## Screening crystals of space group I-42m for a chosen minimum direct gap

Which of 14 crystals of space group I-42m has a minimum direct gap of 2.752 eV, within 0.100 eV? The search answers this by calculating one candidate at a time with PBEsol in Quantum ESPRESSO.

For each candidate, the formation energy is already known from previous calculations. The table collects these values.

```
candidate   formation energy (eV/atom)
ZrGe3O8                          −2.05
NbCu3S4                          −0.55
BaAl2SnO6                        −2.44
SrZrAl2O6                        −3.12
Al2GaInP4                        −0.44
ZrHf2TiO8                        −3.48
Sc2ZrPbO6                        −2.88
BaHfAl2O6                        −3.01
ZrHf2TiS8                        −1.34
ZrHf2TiSe8                       −1.02
ScZr2CuO6                        −2.70
BaSrHf2O6                        −3.47
BaCaHf2O6                        −3.44
NaLaSn2O6                        −2.17
```

Within crystals of space group I-42m, the minimum direct gap is mostly smaller where the formation energy is higher. This rule from earlier results directs the search.

The first candidate is BaSrHf2O6. Its minimum direct gap comes out as 4.005 eV. The target is lower than this. A higher formation energy is needed. BaAl2SnO6, with −2.44 eV/atom, yields 0.846 eV. By a straight line through the last two points, the target lies near a formation energy of −3.06 eV/atom. Of the candidates left, BaHfAl2O6 is closest, with −3.01 eV/atom. It yields 3.456 eV. A linear estimate gives about −2.86 eV/atom for the formation energy. Among the remaining crystals, Sc2ZrPbO6 at −2.88 eV/atom is nearest. It gives 2.715 eV. The target of 2.752 eV is reached within the tolerance. This crystal is the answer, found after four runs.